For K2AgSbBr6 (Fm-3m), the aim is a change in volume per atom of −6.6 %, within 0.4 %, by adjusting the pressure. Each run is calculated with SevenNet-l3i5 in SevenNet. Runs could be performed at 1, 2, 3 and 4 GPa and at no other settings.

A first calculation at 4 GPa gives −11.6 %. The first run, at the extreme end of the available settings, gives a value below the target, so only the settings on one side remain. The next is 3 GPa, which gives −9.4 %. Drawn through the last two runs, a straight line meets the target at about 1.7 GPa. The next run is at 2 GPa, the nearest setting, and gives −6.9 %. This is close enough to the target, and three runs suffice.